## The strain along [110] under uniaxial stress at which SrSe (rock salt) attains a prescribed mean nearest-neighbour distance

Calculations with PBEsol in VASP 6.6.1 are used to find the strain along [110] under uniaxial stress at which the mean nearest-neighbour distance of SrSe (rock salt) matches 3.083 Å, with a tolerance of 0.001 Å. Runs were possible at -2.4, -1.6, -0.8 and 0 % only, and the discussion below is confined to these settings.

Beginning at 0 %, the first run returns 3.102 Å.

At -1.6 %, the calculation gives 3.089 Å. This setting was selected because the preceding value was too high and because stretching a crystal usually moves its atoms apart.

A straight line through the last two results reaches the target at about -2.34 %. The nearest available setting is -2.4 %, which gives 3.083 Å.

This lies within the tolerance, and the search therefore ends after three runs.